We look for the strain along [0001] under uniaxial stress that brings the maximum zone-centre phonon frequency without LO shift of Lu (hcp) to 129 cm⁻¹, to within 1 cm⁻¹, with PBE calculations run in GPAW. No setting other than -2.25, -1.5, -0.75 and 0 % can be run.

The first run, at 0 %, gives 122 cm⁻¹.
An extreme setting was tried first. Its result falls short of the target, which leaves settings on one side only. Next: -0.75 %, with 126 cm⁻¹.
The linear estimate from the last two runs is about -1.31 %, so the next run is at -1.5 %, the closest available setting: 129 cm⁻¹.
That meets the target 129 cm⁻¹ within the tolerance. Search complete after three runs.